We asked at which share of Sc replaced by Li the bulk modulus of ScPd (CsCl type) reaches 85.3 GPa, to within 2.0 GPa, and answered this with PBEsol calculations in VASP 6.6.1. Only the settings 0, 25, 50, 75 and 100 % are accessible in these calculations.

We started at 0 %, which gives 124.4 GPa.

Because the first run was made at an extreme setting and its value came out too high, the search can move in one direction only. With 25 %, the result is 111.3 GPa.

The linear estimate based on the last two runs is about 75 %. At 75 %, the nearest setting available, the result is 96.6 GPa.

The last step helped but was not large enough. A run further on, at 100 %, gives 86.2 GPa.

This is within the tolerance, so the search is complete.

The table below lists all runs described above, in the order in which they were carried out.

| share replaced (%) | bulk modulus (GPa) |
|---|---|
| 0 | 124.4 |
| 25 | 111.3 |
| 75 | 96.6 |
| 100 | 86.2 |